Which of 15 point defects in crystals that contain sulfur has a change in volume per atom of −1.845 %, within 0.100 %? We calculate the change in volume per atom with PBE+D3(BJ) in VASP 6.6.1, one candidate at a time. From earlier calculations, we already know the distance to the site's neighbours of each candidate. They are listed here.

```
candidate  crystal structure                      defect  mean distance to neighbours (Å)
TiSnTe2S2               P3m1  Ga-doped, cell of 24 atoms                             2.37
TaW3SeS7                P3m1                     4.76% P                             2.46
Sn4Se5S3                  Cm                    12.5% Bi                             2.83
Hf3SeS5                 P3m1  Nb-doped, cell of 36 atoms                             2.50
W2SeS3                  Pmm2  Re-doped, cell of 24 atoms                             2.40
ZrSnSe2S2               P3m1  In-doped, cell of 24 atoms                             2.68
TaMoS4                 P-3m1   P-doped, cell of 36 atoms                             2.46
TaNbW2S8                Pmm2  Mo-doped, cell of 24 atoms                             2.42
ZrTiS4                 P-3m1   V-doped, cell of 24 atoms                             2.40
Sb4Se3S3              P2_1/m                    6.25% Cd                             2.82
PtSeS                   P3m1  Al-doped, cell of 24 atoms                             2.52
Hf2Te2SeS               P3m1   N-doped, cell of 24 atoms                             2.07
Se5S                      C2  Br-doped, cell of 36 atoms                             2.74
TaWSe2S2               P-6m2                    11.1% Bi                             2.79
GaIn3S4                 P3m1  Al-doped, cell of 32 atoms                             2.40
```

For point defects in crystals that contain sulfur, earlier results suggest that a larger distance to the site's neighbours usually goes with a larger change in volume per atom. This helps us decide which candidate to try.

Starting with In-doped ZrSnSe2S2, we get a change in volume per atom of −0.428 %. The result is above the target. Following the rule of thumb, we move to a smaller distance to the site's neighbours and choose Re-doped W2SeS3 (2.40 Å), which gives −0.285 %. For Re-doped W2SeS3 the value went the wrong way, which the rule of thumb did not predict. This shows the distance to the site's neighbours is only part of the story, and the search continues. To bring the value down toward the target, we try N-doped Hf2Te2SeS, with a smaller distance to the site's neighbours of 2.07 Å. The result is −1.852 %. After three runs, we have our answer: N-doped Hf2Te2SeS, with −1.852 %, meets the target of −1.845 %.